**Finding a target surface energy among films with (11-20) faces**

The search covers 14 films with (11-20) faces and looks for a surface energy of 0.43 J/m² ± 0.07 J/m². Each candidate gets its own PBE calculation in VASP 6.6.1. Earlier calculations give the mean nearest-neighbour distance of each candidate:

| candidate | crystal structure | film | mean nearest-neighbour distance (Å) |
|---|---|---|---|
| Sn2SbCl(11-20) | R-3m | 4.5 Å | 2.8277 |
| Al2InSb3(11-20) | P3m1 | 9.0 Å | 2.7136 |
| PbSnS2(11-20) | R-3m | 4.2 Å | 2.6619 |
| Zn2TeSe(11-20) | R3m | 4.2 Å | 2.4589 |
| LaYO3(11-20) | P3m1 | 7.6 Å | 2.2240 |
| Li4BrCl3(11-20) | R-3m | 7.4 Å | 2.3826 |
| Al5As2P3(11-20) | R3m | 4.0 Å | 2.3324 |
| SnPb2SeS2(11-20) | P3m1 | 4.3 Å | 2.7132 |
| NbMoN2(11-20) | P6_3/mmc | 4.4 Å | 2.0848 |
| Cd2TeS(11-20) | R3m | 4.4 Å | 2.5691 |
| CoNiPd(11-20) | P3m1 | 3.9 Å | 2.4036 |
| MoN(11-20) | WC type | 4.3 Å | 2.0914 |
| MgZn2CdO4(11-20) | P3m1 | 6.7 Å | 1.9600 |
| Al3B2As3P2(11-20) | R3m | 5.6 Å | 2.1533 |

In films with (11-20) faces, a larger mean nearest-neighbour distance usually comes with a lower surface energy, according to earlier results. The search relies on this.

For Al5As2P3(11-20), the first candidate, the calculation gives 0.63 J/m².

That is too high, so the next candidate has a larger mean nearest-neighbour distance: CoNiPd(11-20), at 2.4036 Å. It gives 1.83 J/m².

Against the rule of thumb, CoNiPd(11-20) lands further from the target. The mean nearest-neighbour distance is clearly not the only factor. Since the value is too high, we choose Sn2SbCl(11-20), whose mean nearest-neighbour distance is larger at 2.8277 Å. Its result is 0.22 J/m².

A straight line through the last two results puts the target at a mean nearest-neighbour distance of about 2.7724 Å. Of the remaining candidates, Al2InSb3(11-20) comes closest (2.7136 Å) and gives 0.43 J/m².

That is within the tolerance, so this crystal is the one sought. The search stops here.